# On the biaxial strain in the (100) plane required for a given volume per atom of ZrO2 (P4_2/mnm)

The question considered here is which biaxial strain in the (100) plane gives ZrO2 (P4_2/mnm) a volume per atom of 13.30 Å³, to within 0.02 Å³. It is answered with PBE calculations carried out in VASP 6.6.1. The set of settings at which calculations were possible is limited to -2.4, -1.2, 0, +1.2 and +2.4 %.

Calculated at 0 %, the value is 13.09 Å³.

Given that the present result is too low, and given that stretching a crystal usually gives it more volume, the appropriate next setting is +1.2 %. It gives 13.20 Å³.

On a linear estimate from the last two points, the target should be reached at roughly +2.3 %. At +2.4 %, the nearest setting available, the calculation gives 13.31 Å³.

With this result inside the tolerance, the search is complete after three runs.